In4AsP3 (Amm2): setting formation energy by share of In replaced by Al

Goal: find the share of In replaced by Al at which the formation energy of In4AsP3 (Amm2) reaches -0.23 eV/atom, within 0.02 eV/atom. Calculations with MACE-MPA-0 in MACE 0.3.16. The grid of settings is fixed at 0, 25, 50, 75 and 100 %, so every run has to use one of these.

At 75 % the result is -0.47 eV/atom. Too low, and the direction is not yet known. Second run at 25 %: -0.30 eV/atom. The last two runs put the target at about 4 % on a straight line. The closest setting, 0 %, gives -0.23 eV/atom. This is within tolerance of the target, so the search ends.